Goal: find a crystal among 9 silicon-doped crystals that contain arsenic with a change in volume per atom of -1.292 % ± 0.040 %. Each candidate gets its own LDA run in GPAW.

We already have the distance to the site's neighbours for all candidates from earlier calculations:

```
candidate   crystal structure                      defect  mean distance to neighbours (Å)
CuAsN2                  I-42d  Si-doped, cell of 32 atoms                            1.745
AlIn2AsP2                P3m1  Si-doped, cell of 24 atoms                            2.515
GaInAs2                 P-4m2  Si-doped, cell of 32 atoms                            2.454
In2AsP                   P3m1  Si-doped, cell of 36 atoms                            2.518
GaAs                     Pa-3  Si-doped, cell of 32 atoms                            2.414
Al3Ga4As7                  Cm  Si-doped, cell of 28 atoms                            2.413
AlGaIn4As6               P3m1  Si-doped, cell of 36 atoms                            2.391
Ga2AsP                  P-4m2  Si-doped, cell of 32 atoms                            2.363
BAs                  P6_3/mmc  Si-doped, cell of 48 atoms                            1.927
```

The choice leans on earlier results for silicon-doped crystals that contain arsenic, where a larger distance to the site's neighbours has mostly meant a larger change in volume per atom.

Si-doped In2AsP goes first and comes out at -0.241 %. The result is above the target, so the next candidate should have a smaller distance to the site's neighbours. Si-doped BAs has 1.927 Å and comes out at -1.319 %. This crystal fits the target of -1.292 %. The search ends here.